**Tuning the volume per atom of NbAlO4 (Cmmm) by biaxial strain in the (010) plane**

At which biaxial strain in the (010) plane does the volume per atom of NbAlO4 (Cmmm) equal 10.92 Å³, within 0.02 Å³? The question is answered by PBE calculations in ABINIT. Results may be obtained at 0, +0.8, +1.6 and +2.4 %, but not at intermediate or other settings.

A first calculation at 0 % gives a value of 10.58 Å³. At this stage the result was too low. It is known that stretching a crystal usually gives it more volume. Accordingly, the search moved to +1.6 %, where the calculated value was 10.81 Å³.

A straight line through the last two runs reaches the target at about +2.37 %. The nearest available setting, +2.4 %, gives 10.92 Å³. This satisfies the tolerance. In total the search comprised three runs.